We searched for the strain along [110] under uniaxial stress that brought the uniaxial stress of K2TiCl6 (Fm-3m) to 0.29 GPa, within 0.03 GPa, using PBEsol calculations performed with VASP 6.6.1. The grid of settings comprised -1.6, -0.8, +0.8 and +1.6 % only.

The initial setting was -0.8 %, giving -0.18 GPa.

Because more stretching needs more tensile stress, and the result up to that point was too low, +1.6 % was chosen next. It gave 0.30 GPa.

This lay close enough to the target of 0.29 GPa, and the search stopped after two runs.